# Looking through crystals of space group I4/mmm for the right bulk modulus

Which of 11 crystals of space group I4/mmm has a bulk modulus of 133.1 GPa, to within 4.0 GPa? We calculate the bulk modulus for one candidate at a time, using PET-OMAD-S in UPET.

Before we begin, it helps to look at the formation energy of each candidate, known from earlier calculations.

| candidate | formation energy (eV/atom) |
|---|---|
| SrCd2Si2 | -0.2719 |
| SrCu2Se2 | -0.8363 |
| In2CuSn2 | 0.0462 |
| YRu2Si2 | -0.9367 |
| Zr3TiH8 | -0.6440 |
| In2AuSn2 | -0.0517 |
| TiTaAl2 | -0.3353 |
| AuPdSn | -0.3203 |
| In2AgSn2 | 0.0025 |
| Cd2SnSe3 | -0.4600 |
| Zr2Hf5C7 | -0.9864 |

Earlier results for crystals of space group I4/mmm show that those with a higher formation energy mostly have a lower bulk modulus. We use this to guide our choice.

1. The search starts with In2AgSn2, for which we obtain 50.9 GPa.
2. Since the value is too low, we look for a lower formation energy. Cd2SnSe3 has -0.4600 eV/atom, and its result is 63.5 GPa.
3. That falls short of the target, so we choose a candidate with a lower formation energy, namely Zr2Hf5C7 at -0.9864 eV/atom. The calculation gives 223.2 GPa.
4. Fitting a straight line to the last two results, we expect the target near a formation energy of -0.6894 eV/atom. We try Zr3TiH8, the nearest remaining candidate at -0.6440 eV/atom, and get 133.2 GPa.

That falls within the tolerance, so the search among the crystals is complete.